At what pressure does the density of FeCoNi6B4 (Amm2) come to 8.423 g/cm³ within 0.020 g/cm³? I determined this with PET-OMat-S calculations in UPET. The available runs cover 0, 4, 8 and 12 GPa and nothing in between.

The run at 4 GPa comes out at 8.198 g/cm³. With the value too low, I used what is known from physics: pressure raises the density. That pointed me to 12 GPa, and the run gave 8.430 g/cm³. This lies close enough to the target of 8.423 g/cm³, and I stopped after two runs. An interpolation between the runs puts exactly 8.423 g/cm³ at about 11.76 GPa.